### Search over pressure for a target mean nearest-neighbour distance in Ni3PtSi4 (Pm)

At which pressure does the mean nearest-neighbour distance of Ni3PtSi4 (Pm) come to 2.302 Å, to within 0.001 Å? Calculations with PET-OMat-S in UPET 0.3.1 are used to answer this. Calculations are available only at the following settings: 0, 2.5, 5 and 7.5 GPa.

Starting at 0 GPa, the value obtained is 2.320 Å.

So far the result is too high. It is known that pressure usually brings the atoms closer together. The search therefore moves to 2.5 GPa, which yields 2.311 Å.

The straight line defined by the last two runs meets the target at approximately 5.0 GPa. The next run is therefore made at 5 GPa, the nearest available setting, giving 2.302 Å.

This lies within the tolerance around the target of 2.302 Å, and the search ends after three runs.